Identification of a crystal of prescribed density among crystals of space group I-4m2 that contain oxygen

Calculations with PET-OMat-S in UPET were performed for one candidate at a time, in order to identify among 12 crystals of space group I-4m2 that contain oxygen one whose density is 4.638 g/cm³, within 0.090 g/cm³. The following table gives the known mean atomic mass of every candidate.

| candidate | mean atomic mass (u) |
|---|---|
| ZrNbSi2O8 | 31 |
| Sc2AsPO8 | 27 |
| ZrSiO4 | 31 |
| ZrHfO4 | 56 |
| Zn3Cd2O5 | 50 |
| TaVO4 | 49 |
| ZrGeO4 | 38 |
| HfVO4 | 49 |
| Li2FeCuO4 | 25 |
| CdCo4O5 | 43 |
| ZrSnO4 | 46 |
| ScNbSi2O8 | 27 |

In the search, use was made of the tendency, seen in earlier results for crystals of space group I-4m2 that contain oxygen, of a higher mean atomic mass to go mostly with a higher density.

For Sc2AsPO8, the first candidate, the calculation gave 3.924 g/cm³. Too low a result led to the choice of a crystal with a higher mean atomic mass, namely ZrGeO4 (38 u), which yielded 4.918 g/cm³. This result is too high, so a candidate with a lower mean atomic mass was taken next: ZrNbSi2O8, with a mean atomic mass of 31 u. It gave 4.590 g/cm³. This crystal is thus the one that was looked for, and no further candidates were calculated.